A search of crystals with the cubic Laves structure for a given Young's modulus

Out of 10 crystals with the cubic Laves structure, I looked for one with a Young's modulus of 184.94 GPa, within 8.00 GPa. Each candidate was calculated in turn using PBEsol in the unnamed plane-wave code.

For each of the candidates, the mean nearest-neighbour distance is known from previous calculations. These values are given below.

| candidate | mean nearest-neighbour distance (Å) |
|---|---|
| YAl2 | 2.92 |
| NbCo2 | 2.48 |
| MgAg2 | 2.87 |
| ScIr2 | 2.74 |
| ThRh2 | 2.82 |
| ScNi2 | 2.55 |
| MgRu2 | 2.69 |
| ThMg2 | 3.16 |
| TaNb2 | 2.83 |
| ScCo2 | 2.53 |

For crystals with the cubic Laves structure, earlier results suggest that a larger mean nearest-neighbour distance usually goes with a lower Young's modulus. This trend helped to decide which candidate to try next.

First, MgRu2 was calculated, and the result is 98.39 GPa. The value is below the target, so the next candidate has a smaller mean nearest-neighbour distance. This is NbCo2 (2.48 Å), which gives 335.25 GPa. The last two results give a linear estimate of about 2.61 Å for the mean nearest-neighbour distance. Among those left, ScNi2 comes nearest at 2.55 Å, and its result is 186.38 GPa. This is within the tolerance, so this crystal is the one that was being looked for.